The question is which of 9 crystals of four elements has an effective hole mass of 1.87 mₑ, within 0.04 mₑ. The effective hole mass is calculated with PBE in GPAW 26.7.0, one candidate at a time. The crystal structures had been relaxed with PBEsol before these calculations. The following table gives the band gap of the candidates. These values come from earlier calculations.

```
candidate     structure  band gap (eV)
Al3Ga2Sb2As3         Cm           0.91
AlGa2In2As5          P1           0.46
Zn5HgTe4Se2        P3m1           0.42
MgZn2TeS2          P3m1           0.57
KNaTeO3              P3           3.51
AlB2PN2            P3m1           0.72
LaYAl2O6          Fm-3m           3.15
AlGa3In2P6           Cm           1.37
LiCrPBr            P3m1           0.51
```

Earlier results cover crystals of four elements. Within this group, the effective hole mass is mostly larger when the band gap is larger. This trend guides the next choice.

The first candidate is AlGa2In2As5. Its effective hole mass comes out as 0.08 mₑ. Since the value is too low, LaYAl2O6 follows. Its band gap of 3.15 eV is larger. The calculation gives 0.80 mₑ. Too low. The next pick is KNaTeO3, whose band gap is larger, at 3.51 eV. It gives 1.87 mₑ. This is the crystal looked for. The search concludes.